# Matching a target ionisation energy within films that contain gallium

The aim is to find which of 10 films that contain gallium has an ionisation energy of 4.12 eV within 0.07 eV. Calculations with PW91 in SIESTA treat the candidates one after the other. Before computing these values, we optimize the structures with PBEsol. For each candidate, the band gap is known from earlier calculations, as the following table shows.

```
candidate	crystal structure	film	band gap (eV)
Ga2O3(100)	C2/m	11.9 Å	2.180
GaAs(110)	zinc blende	14.1 Å	0.869
Sc3Ga2N5(100)	C2/m	18.0 Å	0.900
GaIn2SbAs2(11-20)	P3m1	4.3 Å	1.477
Ga2In2As3P(010)	Cm	6.2 Å	0.385
Y2ScGaN4(010)	Cm	8.1 Å	0.626
AlGaS3(010)	C2/m	3.6 Å	1.532
Al5Ga2N7(110)	–	11 Å, Ga at the surface	2.492
GaIn4Sb5(100)	Imm2	4.6 Å	1.154
Al2GaIn2As5(010)	Cm	4.1 Å	1.772
```

Among films that contain gallium, earlier results indicate that the band gap and the ionisation energy mostly rise together, with a larger band gap pointing to a higher ionisation energy. This guides the search.

1. The first candidate is Al5Ga2N7(110), whose ionisation energy comes out at 5.92 eV.
2. The value exceeds the target. We therefore choose GaIn2SbAs2(11-20), whose band gap is smaller at 1.477 eV, and obtain 4.99 eV.
3. A linear estimate from the last two results places the target near a band gap of 0.527 eV. The nearest remaining candidate, Y2ScGaN4(010) with 0.626 eV, yields 3.13 eV.
4. From a straight line through the two most recent results, the target corresponds to a band gap of about 1.079 eV. The closest remaining crystal is GaIn4Sb5(100) (1.154 eV), with a result of 4.71 eV.
5. A straight line through the last two results puts the target at a band gap of about 0.957 eV. Of the remaining candidates, Sc3Ga2N5(100) comes closest (0.900 eV) and gives 4.08 eV.

This crystal is therefore the one we look for, and the search ends.